Which of 12 crystals of space group P4/mmm that contain oxygen has a mean nearest-neighbour distance of 2.0294 Å, within 0.0060 Å? The mean nearest-neighbour distance is calculated for one candidate at a time, with SevenNet-0 in SevenNet 0.13.0. Below, the mean atomic mass, already known for every candidate, is listed.

\begin{tabular}{lr}
\hline
candidate & mean atomic mass (u) \\
\hline
Pr2VCrO6 & 48.08 \\
NbRuPb2O6 & 70.44 \\
Sr2LaTaO6 & 59.11 \\
Ba2CeZrO6 & 60.20 \\
RbLaSn2O6 & 55.78 \\
TiSn3O6 & 50.00 \\
NbAlPb2O6 & 63.03 \\
LaYAl2O6 & 37.78 \\
ZrTiPb2O6 & 64.95 \\
BaHf2SnO6 & 70.90 \\
Sr2TaRuO6 & 55.33 \\
K2NbVO6 & 31.80 \\
\hline
\end{tabular}

Among crystals of space group P4/mmm that contain oxygen, a higher mean atomic mass has mostly been found together with a larger mean nearest-neighbour distance in earlier results, and the selection was guided accordingly.

The search begins with Sr2TaRuO6, which gives 2.1390 Å.

With the result too high, LaYAl2O6 is taken next, as its mean atomic mass of 37.78 u is lower. It gives 2.0271 Å.

The target 2.0294 Å is thereby met, so this crystal was taken as the one looked for.